**Finding the strain along [010] under uniaxial stress at which CaF2 (Pnma) reaches the wanted minimum direct gap**

Goal: the strain along [010] under uniaxial stress at which the minimum direct gap of CaF2 (Pnma) reaches 7.63 eV, within 0.01 eV. Calculations with PBEsol+D3(BJ) in SIESTA 5.4.2 answer this. All calculations use structures relaxed with r2SCAN. At present, runs can be done only at -3, -2, -1 and 0 %.

The first result, at 0 %, is 7.57 eV.

Since the first run, at an extreme setting, came out too low, settings on only one side are left. Next: -2 %, giving 7.63 eV.

This is within tolerance of the target, so the search ends.